Target: strain normal to the plane of Ba3TiSn2O9 (P4/mmm) equal to 1.159 %, within 0.100 %. The biaxial strain in the (100) plane needed is found from r2SCAN calculations in VASP 6.6.1. The available settings are limited to -1.6, -0.8, +0.8 and +1.6 %.

At +1.6 %, −0.996 % is obtained.
Result so far: too low. It is known that a crystal that is stretched in a plane usually gets thinner across it. Accordingly, +0.8 % was run next and gave −0.512 %.
A straight line through the last two runs reaches the target at about −1.96 %. The nearest available setting, −1.6 %, gives 1.104 %.
The result lies within the tolerance of the target, so the search was ended after three runs.

All runs are collected below in the order performed.

```json
[
  {"strain (%)": 1.6, "normal strain (%)": -0.996},
  {"strain (%)": 0.8, "normal strain (%)": -0.512},
  {"strain (%)": -1.6, "normal strain (%)": 1.104}
]
```